r2SCAN+D3(BJ) calculations in the unnamed code are used to find the strain along [11-20] under uniaxial stress at which the minimum direct gap of ZnGeO3 (R3c) equals 2.476 eV to within 0.003 eV. The atomic positions and cell shapes had already been relaxed with r2SCAN, not with the method used for these calculations. Runs are available at -2, -1, 0, +1 and +2 % and at no other settings.

The search opens with a run at 0 %, which gives 2.455 eV. This is too low. With a single run we cannot tell which direction to move, so a second run is made at -1 %. It gives 2.468 eV. At -2 %, the available setting closest to the linear estimate of -1.6 % from the last two runs, the result is 2.475 eV. With this result inside the tolerance, we stop after three runs.